The question here is at which pressure the minimum optical phonon frequency of RuMo (WC type) reaches 133.5 cm⁻¹, within 0.6 cm⁻¹. We'll answer it with PET-OMat-S calculations in UPET 0.3.1. We can only run it at 0, 2.5, 5 and 7.5 GPa, so those are the settings to pick from.

At 0 GPa, the result is 120.9 cm⁻¹. Here the first run already used the outermost setting and landed too low. With only one side left to try, we take 5 GPa, and the result is 130.6 cm⁻¹.

If you draw a straight line through the last two points, it reaches the target near 6.5 GPa. So we go to 7.5 GPa, the closest available, and get 133.6 cm⁻¹. So we're within the tolerance, and that ends the search.